### Search over thickness of a hydrogen-capped film with (10-10) faces for a target minimum direct gap of SiC (wurtzite)

Runs with PBEsol in GPAW were carried out on SiC (wurtzite) to find the thickness of a hydrogen-capped film with (10-10) faces that gives a minimum direct gap of 3.108 eV, within 0.030 eV. Relaxation of the crystal structures was carried out earlier with r2SCAN. Runs are possible at 5.3, 8, 10.7 and 13.3 Å and at no other settings.

A first run was made at 10.7 Å, giving 2.958 eV. A second run at 13.3 Å was needed, because the value was too low and one run alone gives no direction. It yielded 2.874 eV. The next run was made on the other side, at 8 Å, because the last step had gone the wrong way. It gave 3.115 eV. The result lies within the tolerance of the target, and no further runs are made. In total, three runs were required.